A target mean nearest-neighbour distance of 2.1719 Å, with a tolerance of 0.0020 Å, is set for CdSnO3 (R32). The required biaxial strain in the (0001) plane is located by calculations with PBE+D3(BJ) in SIESTA 5.4.2. Runs are possible only at the following settings: -3, -1.5, 0, +1.5 and +3 %.

A first run is made at 0 % and gives 2.1467 Å. Because stretching a crystal usually moves its atoms apart, and the value so far is too low, the search was moved to +1.5 %. A value of 2.1593 Å was found. A linear estimate from the last two runs places the target at about +3.0 %. The run is made at +3 %, the nearest available setting, and gives 2.1730 Å. This lies within the tolerance of the target, and the search is stopped here.